Here the density of Cd2SeS (P3m1) should come out at 5.33 g/cm³, within 0.01 g/cm³. The unknown is the share of Se replaced by Te. We search for it with PET-OMAD-S runs in UPET 0.3.1. Bear in mind that the runs are limited to 0, 25, 50, 75 and 100 %.

A first calculation at 75 % gives 5.42 g/cm³.

The result lies above the target, and one run gives no direction. So we also run at 50 %, which gives 5.38 g/cm³.

From the last two runs, a linear estimate gives roughly 19 %. The closest setting we can use is 25 %. There the value is 5.33 g/cm³.

This meets the target of 5.33 g/cm³. We stop here.

All of these runs are collected in the following table. They appear in the order they were carried out.

| share replaced (%) | density (g/cm³) |
|---|---|
| 75 | 5.42 |
| 50 | 5.38 |
| 25 | 5.33 |